This search covers 10 crystals of the CsCl type. The goal is a net spin moment per atom of 2.17 μB within 0.07 μB, and we calculate candidates one at a time using LDA in Quantum ESPRESSO 7.5. Earlier calculations give the density of states near the Fermi level of each candidate, listed below.

```
candidate	DOS within 0.2 eV of the Fermi level (states/eV per atom)
FePd	1.50
FePt	1.47
VFe	1.48
MnRh	0.78
MnNi	0.92
FeCo	0.81
FeNi	1.58
AuIr	1.48
MnFe	1.17
TiCu	1.54
```

Past results for crystals of the CsCl type point the way: a higher density of states near the Fermi level has mostly come with a smaller net spin moment per atom, and the choice follows from that.

1. We start with MnNi, which gives a net spin moment per atom of 2.09 μB.
2. Below the target. FeCo has a lower density of states near the Fermi level, 0.81 states/eV per atom, and gives 2.19 μB.

This is the crystal we were looking for, so the search stops here.